## Control of the strain along [001] under uniaxial stress to set the uniaxial stress of NaBr (rock salt)

Objective: the strain along [001] under uniaxial stress at which NaBr (rock salt) has a uniaxial stress of −0.5 GPa, to within 0.1 GPa. Method: PBEsol as implemented in VASP 6.6.1. Calculations are available only at the following settings: -2, -1, +1 and +2 %.

The search starts at +2 %, giving 0.8 GPa.

The current value is too high. Since more stretching needs more tensile stress, the next run uses −1 % and gives −0.5 GPa. This agrees with the target within the tolerance. The search ends after two runs.